We seek the pressure for which the minimum direct gap of HfSiO4 (P-3m1) equals 5.43 eV within 0.01 eV. The calculations are done with HSE06@PBE using GPAW. The atomic positions and cell shapes were taken from a prior PBE relaxation. Only the settings 0, 0.5, 1 and 2 GPa were available for the runs.

Run one is at 2 GPa, with a result of 5.39 eV.

Since the first setting lies at one end of the range, a result that is too low leaves only one side open. The search moves to 0.5 GPa. This run gives 5.45 eV.

By a linear estimate, the target lies at roughly 1.00 GPa. The run is made at 1 GPa, the nearest available setting. It returns 5.43 eV.

This is close enough to the target value of 5.43 eV. The search therefore ends.